### Tuning the effective hole mass of Na3V6N11 (P4bm) by biaxial strain in the (100) plane

This run series determines the biaxial strain in the (100) plane at which the effective hole mass of Na3V6N11 (P4bm) reaches 1.819 mₑ, within 0.007 mₑ. Each run is an r2SCAN+D3(BJ) calculation in the unnamed code. r2SCAN was used for an earlier relaxation of the crystal structures. Runs are possible only at the following settings: 0, +1.2, +2.4 and +3.6 %.

The starting setting is 0 %. The calculated value there is 1.674 mₑ.

The first run used the setting at one end of the range, and its value is too low. Only settings on one side of it remain. The next run uses +2.4 %. It gives 1.754 mₑ.

The linear estimate through the two latest points is +4.3 %. Rounded to an available setting, this is +3.6 %. The calculation there gives 1.816 mₑ.

The result is close enough to the target. The search finishes after three runs.